The density of Mo (bcc) should come to 10.31 g/cm³ (tolerance 0.02 g/cm³). The pressure is varied, and each setting is calculated with spline MEAM in LAMMPS. Calculations are limited to 0, 2.5, 5, 7.5 and 10 GPa.

Starting at 0 GPa, the calculation gives 10.03 g/cm³. Current value too low. As pressure raises the density, 2.5 GPa is the setting to try now. It gives 10.13 g/cm³. Straight-line estimate: 7.0 GPa. The run at 7.5 GPa, nearest to it, yields 10.32 g/cm³. This meets the target of 10.31 g/cm³. Search ends.